## Controlling the in-plane stress of MgSiAsP (R3m) with the biaxial strain in the (0001) plane: a worked exercise

The in-plane stress of MgSiAsP (R3m) depends on the biaxial strain in the (0001) plane. We look for the biaxial strain in the (0001) plane at which it equals −1.449 GPa, within 0.300 GPa. All runs use PET-MAD-S 1.6 in UPET 0.3.1. The calculations are limited to the settings -3, -1.5, +1.5 and +3 %.

Step 1: run at −3 %. The value is −3.383 GPa.

Physics helps here: more stretching needs more tensile stress. The current value is too low. So we move to −1.5 %. Its result is −1.629 GPa. The result agrees with the target −1.449 GPa within the tolerance. We stop after two runs.